Which of 11 crystals of space group Cmc2_1 has a Debye temperature of 677 K, within 20 K? I worked through them one at a time with PET-OMAD-S calculations in UPET 0.3.1.

Earlier calculations give the mean nearest-neighbour distance of each candidate, listed in the table below.

| candidate | mean nearest-neighbour distance (Å) |
|---|---|
| Mg2HgSe2S | 2.501 |
| Si2N2O | 1.671 |
| CdHg2SeS2 | 2.548 |
| ZrHf2AlN | 2.352 |
| Pt4Si3Ge | 2.429 |
| Si2P2O | 1.888 |
| AlGa2As3 | 2.451 |
| LiSnSb | 2.943 |
| Li2SiO3 | 1.725 |
| Al3P2N | 2.067 |
| Si2As2O | 1.944 |

Among crystals of space group Cmc2_1, a larger mean nearest-neighbour distance has mostly gone with a lower Debye temperature in earlier results. I relied on that when picking candidates.

For LiSnSb, my first candidate, the Debye temperature is 184 K. That is too low. The next candidate has a smaller mean nearest-neighbour distance. It is Al3P2N, at 2.067 Å, and it gives 585 K. A linear estimate from the last two results gives a mean nearest-neighbour distance of roughly 1.866 Å, so I went with Si2P2O (1.888 Å), the closest left, and got 476 K. That result for Si2P2O goes against the trend, so the mean nearest-neighbour distance alone doesn't decide it. I continued from this point. To bring the value up, Si2N2O is chosen for its smaller mean nearest-neighbour distance (1.671 Å). Result: 849 K. A straight line through the last two results puts the target at a mean nearest-neighbour distance of about 1.771 Å. Of the candidates left, Li2SiO3 comes nearest with 1.725 Å, and it gives 689 K. So this is the crystal I was looking for.